I wanted to know at which biaxial strain in the (010) plane the mean nearest-neighbour distance of CuAgAs2S2 (Pmn2_1) reaches 2.3216 Å, within 0.0005 Å. I answered this with calculations using PBE in GPAW. Calculations are possible at -3, -2, -1 and 0 % only, and at no other setting.

My first run was at −1 %, and the result is 2.3250 Å. So far the value is too high. Since stretching a crystal usually moves its atoms apart, I moved to −2 %, which gives 2.3219 Å. I accepted this value, since it lies within the tolerance, and made no further runs.